Which of 10 crystals of two elements has an elastic constant C12 of 166 GPa, within 6 GPa? To find out, I calculated the elastic constant C12 for one candidate at a time. I used optB88-vdW in SIESTA 5.4.2.

For each candidate, the volume per atom is already known from earlier work. The table shows these values.

```
candidate,structure,volume per atom (Å³)
BP,P6_3/mmc,16.4
SnS2,P6_3mc,23.5
ZnNi,CsCl type,11.9
HfO2,P4_2/nmc,11.3
ZrS2,P6_3mc,22.9
MnNi3,Cu3Au type,11.1
Mg2Sn,antifluorite,26.3
WTe2,P6_3/mmc,26.5
ZrN,rock salt,12.2
NaBi,P4/mmm,29.1
```

We use a trend to guide the search. For crystals of two elements, earlier results link a larger volume per atom to a lower elastic constant C12 in most cases. For the first run, I chose BP. Its calculated elastic constant C12 is 111 GPa. Since the value is too low, the search moves to a smaller volume per atom. The next candidate is MnNi3, with 11.1 Å³. It gives 161 GPa. The target of 166 GPa is met within the tolerance. The search over crystals took two runs.